To find which of 9 crystals of space group C222_1 reaches a minimum direct gap of 2.590 eV (within 0.090 eV), I calculated candidates one after the other using PBEsol in the unnamed code.

Earlier calculations already give the volume per atom of every candidate, listed below.

```
candidate	volume per atom (Å³)
SnSe2	34.2
AlB2Sb3	21.2
SiO2	15.3
SiSe2	27.9
SiS2	23.5
Se2C	20.2
AlGa2AsP2	21.0
AlGa2Sb3	28.8
AlIn2Sb3	32.6
```

For crystals of space group C222_1, previous results suggest that the volume per atom and the minimum direct gap mostly move in opposite directions. Candidates with a larger volume per atom should therefore have a smaller minimum direct gap, and I chose on that basis.

Starting with SiO2, I got a minimum direct gap of 5.617 eV. That is too high, so the next candidate needed a larger volume per atom: SiSe2, with 27.9 Å³. It gave 1.894 eV. The last two results, joined by a straight line, point to a volume per atom of about 25.5 Å³. Among those left, SiS2 is closest with 23.5 Å³. Its result was 2.591 eV. The target is met by SiS2, with 2.591 eV, and the search needed three runs.